**Al2BN3 (P3m1): solving for the pressure at a wanted volume per atom**

Calculations with r2SCAN in VASP were used to find the pressure at which the volume per atom of Al2BN3 (P3m1) is 8.76 Å³, within 0.01 Å³. The setting can only take the values 0, 2, 4, 6 and 8 GPa.

I began at 0 GPa and got 8.97 Å³. The last value is too high, and pressure lowers the volume per atom. The next setting is therefore 2 GPa, with a result of 8.90 Å³. A straight line through the last two runs hits the target at about 6.0 GPa. The nearest available setting is 6 GPa, which gives 8.76 Å³. Within tolerance. The answer is 6 GPa, with 8.76 Å³ (three runs in total).